This section searches for the share of Sn replaced by Ti that gives SnO2 (rutile) a mean nearest-neighbour distance of 2.017 Å, with a tolerance of 0.006 Å. All runs use MS-B86bl, as implemented in VASP 6.6.1. Calculations are available only at 0, 25, 50, 75 and 100 %.

The first run, at 75 %, gives 1.977 Å. The result is too low. With only one point the direction is unknown, so the next run is at 100 %, giving 1.962 Å. A linear estimate from the last two runs places the target near 8 %. The closest setting that can be run is 0 %, and it gives 2.082 Å. Drawing a straight line through the last two results gives about 54 % for the target. We use 50 %, the nearest available setting, and obtain 1.987 Å. The last two runs, joined by a straight line, point to about 34 %. At 25 %, the nearest available setting, the result is 2.021 Å. This meets the target of 2.017 Å within the tolerance, and no further runs are needed.